Let us ask at what pressure the band gap of HfO2 (rutile) equals 5.55 eV, allowing a tolerance of 0.01 eV. The answer comes from calculations with G0W0@PBE, made in VASP 6.6.1. The crystal structures had been relaxed beforehand with another method, PBE. We are restricted to the settings 0, 3, 6 and 12 GPa, since these are the only ones for which calculations can be run.

Starting at 0 GPa, we find 5.49 eV.

The first run used a setting at one end of the available range, and its value came out too low. Only the settings on one side of it therefore remain, and the next is 6 GPa, which gives 5.55 eV. That is within the tolerance, and the search stops here.